## Step by step: matching a target band gap among crystals of 5 elements

Our goal is a crystal with a band gap of 2.6 eV, within 0.1 eV, chosen from 9 crystals of 5 elements. The calculations use HSE06@PBE in GPAW, and we run them for one candidate at a time. The crystal structures used here were relaxed beforehand with a different method, PBE. For each candidate, the mean atomic mass is already available. The table below lists it.

```
candidate      structure  mean atomic mass (u)
Cs2HgPdI5Cl         Fmm2                 124.3
Mg4ZnCd3Se3S5         Cm                  56.1
BaSr2MgSi2O8       P-3m1                  37.2
SrLi2TaNbO7       P4/mmm                  40.6
LuAlGaInO6            Cm                  48.2
BaSr2MgSn2O8       P-3m1                  50.2
Mg4Hf2SiSnN8          P1                  44.6
BaCaYAsO6          F-43m                  43.7
ZrZn4Si2GeN8          P1                  37.1
```

Among crystals of 5 elements, a higher mean atomic mass mostly goes together with a smaller band gap, as earlier results show. This gives us a useful hint for choosing the next candidate. We start with BaCaYAsO6, whose band gap comes out as 5.2 eV. Since the value exceeds the target, the next candidate should have a higher mean atomic mass. The calculation for Cs2HgPdI5Cl, whose mean atomic mass is 124.3 u, gives 1.8 eV. Since the value is too low, a crystal with a lower mean atomic mass is chosen next. This is Mg4ZnCd3Se3S5, with 56.1 u, and it gives 2.6 eV. We can stop here: this crystal meets the target of 2.6 eV.